Searching crystals that contain tungsten for a target formation energy

We look for a formation energy of -0.378 eV/atom, within 0.010 eV/atom, among 11 crystals that contain tungsten. Each candidate is calculated in turn with PET-MAD-S 1.6 in UPET 0.3.1.

From previous calculations, the volumes per atom of the candidates are:

```
candidate    structure  volume per atom (Å³)
Ta2W2Si5Ge3         Pm                  14.5
TaNb2W3C5           Cm                  11.4
TaW2            I4/mmm                  16.5
Al5W            P6_322                  15.1
Nb2W2Mo           C2/m                  16.7
TiWGeC             R3m                  13.4
HfW2MoSi5           Cm                  14.6
WMoSi3Ge          Amm2                  13.7
Ta3W5            Im-3m                  16.6
W3MoSi7Ge         Pmm2                  13.5
WMoB4            P-3m1                   9.1
```

For crystals that contain tungsten, earlier results suggest that volume per atom and formation energy rise together: a larger volume per atom usually means a higher formation energy. This is how the candidates are chosen.

1. We start with TaW2. Its formation energy comes out as -0.084 eV/atom.
2. Above the target. Next is TaNb2W3C5, with a volume per atom of 11.4 Å³, which is smaller. The calculation gives -0.310 eV/atom.
3. From the last two results, a straight line meets the target at a volume per atom of roughly 9.9 Å³. Among those left, WMoB4 is nearest with 9.1 Å³, and its result is -0.408 eV/atom.

Summary after three runs: the wanted crystal should have a volume per atom somewhere between 9.1 Å³ and 11.4 Å³, going by the results and the rule behind the search. The untried candidates all lie outside this range, so the search ends here. The closest value obtained was -0.408 eV/atom, for WMoB4.